Calculations with PBEsol in SIESTA 5.4.2 determine the share of Ca replaced by Pb that brings the mean nearest-neighbour distance of CaF2 (fluorite) to 2.5553 Å within 0.0100 Å. Runs are possible only at 0, 25, 50, 75 and 100 %.

First run at 0 % gives 2.3501 Å. With the value from the extreme setting too low, the search moves inward to 25 %, which gives 2.3889 Å. Moving further the same way, to 75 %, gives 2.4425 Å.

The step helped but not enough. Continuing to 100 % gives 2.5594 Å. The search is complete after four runs, as this result lies within tolerance. The setting for exactly 2.5553 Å, interpolated between runs, is about 99.1 %.

Each run above, listed in sequence:

```json
[
  {"share replaced (%)": 0, "mean nearest-neighbour distance (Å)": 2.3501},
  {"share replaced (%)": 25, "mean nearest-neighbour distance (Å)": 2.3889},
  {"share replaced (%)": 75, "mean nearest-neighbour distance (Å)": 2.4425},
  {"share replaced (%)": 100, "mean nearest-neighbour distance (Å)": 2.5594}
]
```